Tuning the band gap of SrS (rock salt) by pressure

We want to find the pressure at which SrS (rock salt) has a band gap of 2.462 eV, within 0.010 eV. The runs are done with PBE, using GPAW. We should keep in mind that runs can only be made at the following settings: 0, 1.5, 3 and 4.5 GPa.

The first run, at 4.5 GPa, gives 2.386 eV. The first run used a setting at one end of the available range, and its value came out too low. Only settings on one side remain, so the next run uses 3 GPa. It gives 2.438 eV. The last step went the right way but not far enough, so we go on to 0 GPa. This gives 2.548 eV. The target lies between the results at 0 GPa and 3 GPa, so we try 1.5 GPa, which lies between them. It gives 2.493 eV. Here the search ends without a match. The settings 1.5 GPa and 3 GPa are neighbours, and the target of 2.462 eV falls between their results, but neither result lies within the tolerance. The closer of the two is 3 GPa, at 2.438 eV. A straight line between the two results would reach the target at about 2.3 GPa.